Here is a search problem. For Mo2C (CdI2 type), at which biaxial strain in the (10-10) plane does the density come to 9.11 g/cm³ within 0.02 g/cm³? The runs use r2SCAN in VASP. For this exercise, a calculation can be done at -1.5, -0.75, 0, +0.75 and +1.5 %, but not in between or beyond these values.

At 0 %, the first calculation gives 9.01 g/cm³. With the result too low, we use a piece of physics: stretching a crystal usually lowers its density. That puts the next setting at -1.5 %, and the calculation gives 9.19 g/cm³. The last two runs define a straight line that meets the target at around -0.83 %. At -0.75 %, the closest setting, we get 9.10 g/cm³. We are within the tolerance now, and the search stops.